Using revTPSS in VASP, we calculate the ionisation energy of 13 films with (100) faces one by one until we find an ionisation energy of 4.68 eV within 0.10 eV. We did not relax the structures again, since they had already been relaxed with r2SCAN. Previous calculations have already given the band gap of all candidates, summarised below.

```
candidate,crystal structure,film,band gap (eV)
SnPb2Te2Se(100),Imm2,8.9 Å,0.594
HfSiO4(100),P-42_1m,9.0 Å,4.752
AlGa4Sb5(100),Imm2,8.7 Å,0.670
Cd2SeS(100),Pmn2_1,8.6 Å,1.697
SiO2(100),rutile,4.2 Å,5.012
Al4GaSb5(100),Imm2,8.7 Å,0.767
GaIn2SbAs2(100),Imm2,8.6 Å,1.070
Pb5SeS4(100),C2/m,18.5 Å,0.672
GeSnO4(100),P-42_1m,9.2 Å,1.879
YOF(100),P4/nmm,9.5 Å,3.814
BPS4(100),I-4,13.2 Å,2.323
AlGa2Sb2As(100),Imm2,8.6 Å,0.560
SnO2(100),rutile,12.1 Å,1.686
```

For films with (100) faces, earlier results suggest a simple rule: a larger band gap usually means a higher ionisation energy. We let this rule steer the search.

1. We start with HfSiO4(100) and obtain 7.37 eV.
2. The value exceeds the target, so GeSnO4(100), with a smaller band gap of 1.879 eV, comes next and gives 7.95 eV.
3. Here the trend breaks down: GeSnO4(100) ends up further from the target. We keep in mind that the band gap is only a rough guide and continue. Since the result is above target, AlGa2Sb2As(100) is chosen for its smaller band gap of 0.560 eV. It gives 4.70 eV.

This crystal matches the target of 4.68 eV, and the search ends after three runs.